Problem: at which biaxial strain in the (100) plane does the density of CdSn2PbS4 (C2/m) reach 6.16 g/cm³, within 0.01 g/cm³? Calculations with PBEsol in VASP answer this. Results can be obtained for -2.25, -1.5, -0.75 and 0 %, and for no other settings.

Run one is made at 0 % and gives 6.09 g/cm³. Here the value is too low. It is known that stretching a crystal usually lowers its density, so -1.5 % is chosen next. The run gives 6.16 g/cm³. That result is close enough to the target of 6.16 g/cm³, and the search stops after two runs.